Here the search is over 10 crystals of space group Cm for a mean nearest-neighbour distance of 2.6772 Å, allowing 0.0300 Å. The calculations are done one at a time with PBEsol in the unnamed plane-wave code. The table below lists the mean atomic mass of each candidate, which is known in advance.

| candidate | mean atomic mass (u) |
|---|---|
| Sn4Se5S3 | 80 |
| CuAgRh2 | 94 |
| AlGaIn2Sb4 | 102 |
| Ge2SnC3 | 50 |
| CrPd3Pt | 113 |
| Mg5SnO6 | 28 |
| In4SbP3 | 84 |
| WMo3N4 | 66 |
| Zn3Al3SbAs2Se3 | 65 |
| ZrHfTi2O8 | 41 |

For crystals of space group Cm, earlier results show that those with a higher mean atomic mass mostly have a larger mean nearest-neighbour distance. That helps decide which candidate to try next.

First up is Mg5SnO6, and its mean nearest-neighbour distance is 1.9934 Å. The value is below the target. A crystal with a higher mean atomic mass is needed, so I took In4SbP3 (mean atomic mass of 84 u), and it gives 2.5726 Å. The linear estimate from the last two results is a mean atomic mass of roughly 94 u. CuAgRh2, with 94 u, is the closest of those left, and its result is 2.5624 Å. The rule of thumb fails for CuAgRh2, whose result is further off. The mean atomic mass is only part of the picture, so the search continues. Since the result is too low, I moved to a crystal with a higher mean atomic mass, namely AlGaIn2Sb4 (102 u), which gives 2.6961 Å. This crystal matches the target within tolerance, which ends the search.